Using PBEsol in GPAW, we search for the thickness of a film with (100) faces at which the density of states near the Fermi level of AlFe2B2 (Cmmm) equals 0.67 states/eV per atom within 0.01 states/eV per atom. Calculations can be run at 4.3, 5.8, 7.2 and 8.7 Å and at no other settings.

The first result, at 5.8 Å, is 0.80 states/eV per atom.

The value is too high. With one run the direction is unknown, so we try 8.7 Å, which gives 0.67 states/eV per atom.

The result meets the target of 0.67 states/eV per atom within tolerance, and the search is complete.